## Biaxial strain in the (10-10) plane as a means of setting the density of KSnAs (P6_3mc)

The following runs, performed with PBEsol in VASP, seek the biaxial strain in the (10-10) plane that brings the density of KSnAs (P6_3mc) to 4.10 g/cm³, with a tolerance of 0.01 g/cm³. Calculations are available only at the following settings: -2, -1, 0, +1 and +2 %.

The search begins at 0 %, where the result is 4.16 g/cm³. So far the result is too high. It is known that stretching a crystal usually lowers its density. The search therefore moves to +2 %, which yields 4.04 g/cm³.

A linear estimate based on the last two results places the target near +1.0 %. The closest setting that can be used is +1 %, and it yields 4.10 g/cm³. The deviation from the target is within the tolerance, and the search stops here.

A complete list of the runs, arranged in the order in which they were made, is given in the table below.

```
strain (%)  density (g/cm³)
0                      4.16
2                      4.04
1                      4.10
```